Which pressure brings the density of TaAlRu2 (Heusler) to 11.538 g/cm³, within 0.030 g/cm³? PBE calculations in Quantum ESPRESSO 7.5 give the answer. Settings are limited to 0, 5, 10 and 15 GPa.

First run at 10 GPa: 11.983 g/cm³. Because pressure raises the density, a value that is too high points to 0 GPa as the next setting. It gives 11.536 g/cm³. This is within tolerance of the target, so the search ends. Interpolation between the runs puts exactly 11.538 g/cm³ at about 0.04 GPa.